# Biaxial strain in the (110) plane and the in-plane stress of AlBN2 (P-4m2)

This part of the data set records a search for the biaxial strain in the (110) plane that brings the in-plane stress of AlBN2 (P-4m2) to −5.05 GPa, to within 1.00 GPa, using calculations with r2SCAN in VASP. Runs can be carried out at -2, -1, +1 and +2 % and at no other settings.

The first run, at +1 %, gives 4.72 GPa. The value so far was too high, and since more stretching needs more tensile stress, the search moved to −2 %, which gave −10.51 GPa. A straight line through the last two runs reaches the target at about −0.9 %. The nearest available setting is −1 %, and the run there gives −5.06 GPa. With this the search was complete, since the result is within the tolerance.